The search concerns HfWSiC (R3m): which biaxial strain in the (0001) plane gives a mean nearest-neighbour distance of 2.2678 Å, within 0.0005 Å? It is carried out with PBEsol in VASP. Runs can be performed at the following settings only: -3, -2, -1 and 0 %.

At 0 %, the first result is 2.2785 Å. The value so far is too high. Since stretching a crystal usually moves its atoms apart, −1 % was run next. It gave 2.2743 Å. A linear estimate from the last two runs puts the target near −2.5 %. The closest setting available is −3 %, which gives 2.2679 Å. This is close enough to the target. The search was completed in three runs.